### Looking for the biaxial strain in the (0001) plane that gives WMo2 (CdI2 type) the wanted density

This search looks for the biaxial strain in the (0001) plane that brings the density of WMo2 (CdI2 type) to 12.805 g/cm³ (tolerance 0.030 g/cm³). Calculations use r2SCAN in VASP. The available settings are limited to 0, +1.2, +2.4 and +3.6 %, and the answer must be sought among these.

First run at 0 %: 13.165 g/cm³. With the value too high and knowing that stretching a crystal usually lowers its density, we step over to +1.2 %. That run gives 12.984 g/cm³. From a straight line through the two latest results, the target should be near +2.4 %. At +2.4 %, the closest option, the result is 12.806 g/cm³. That matches 12.805 g/cm³ within the tolerance. Search finished.

The table below collects the runs above, oldest first.

```
strain (%)  density (g/cm³)
0                    13.165
1.2                  12.984
2.4                  12.806
```